Determination of the strain along [001] under uniaxial stress at which Sc4AlInN6 (C2/m) attains a specified minimum direct gap

The minimum direct gap of Sc4AlInN6 (C2/m) is to be brought to 2.897 eV, within 0.002 eV, by adjusting the strain along [001] under uniaxial stress. Each run is a PBE0 calculation in the unnamed code. The crystal structures had previously been relaxed with PBE. Only the settings -2, -1, 0, +1 and +2 % may be used for the runs.

Starting at 0 %, one obtains 2.840 eV.

This is too low, and a single run cannot show which way to move, so a second run is made at +2 %. It gives 2.897 eV.

That result lies within the tolerance, and the search is complete.